### The volume per atom of MnPtTe2 (Imm2) as the biaxial strain in the (001) plane is varied

Using Quantum ESPRESSO and PBEsol, we look for the biaxial strain in the (001) plane at which the calculated volume per atom of MnPtTe2 (Imm2) equals 21.47 Å³, allowing a deviation of 0.04 Å³. The set of possible settings is fixed: runs can be made at 0, +1.2, +2.4 and +3.6 %, but not at any other value.

At 0 %, where we start, the calculation gives 21.13 Å³. Our current result is too low, and we know that stretching a crystal usually gives it more volume. This tells us which side of the range to search, and the next run, with +2.4 %, gives 21.56 Å³. Since the results at 0 % and +2.4 % bracket the target, the next run is at +1.2 %, in between, and gives 21.34 Å³. No available setting meets the target of 21.47 Å³. It lies between the results for the neighbouring settings +1.2 % and +2.4 %, yet both miss it by more than the tolerance allows. Of these, +2.4 % comes closest with 21.56 Å³, while linear interpolation between them places the target at roughly +1.9 %.